The aim is to find the strain along [001] under uniaxial stress at which ZrN (rock salt) has a density of 7.376 g/cm³, within 0.006 g/cm³. Each run is an AM05 calculation in Quantum ESPRESSO 7.5. The available settings are 0, +0.75, +1.5 and +2.25 %, and runs at any other setting are not possible.

Run 1, at 0 %: 7.410 g/cm³.

Stretching a crystal usually lowers its density. With the value too high, +0.75 % is the next setting, and it yields 7.372 g/cm³.

That meets the target of 7.376 g/cm³. Search complete.